The mean nearest-neighbour distance of Ta2NbW2C5 (R-3m) as a function of pressure

The question here is which pressure gives Ta2NbW2C5 (R-3m) a mean nearest-neighbour distance of 2.1744 Å, within 0.0009 Å, and we settled it with PBEsol calculations in Quantum ESPRESSO. The available runs are restricted to 0, 2.5, 5, 7.5 and 10 GPa, and intermediate settings were not computed.

The search began at 0 GPa, where the value is 2.1880 Å. Given that pressure usually brings the atoms closer together, a value that is too high points toward 5 GPa, and the run there gave 2.1786 Å. A straight line through the last two runs reaches the target at about 7.2 GPa. The nearest available setting is 7.5 GPa, which gives 2.1741 Å. With this the target of 2.1744 Å is met within the tolerance, and the search is complete.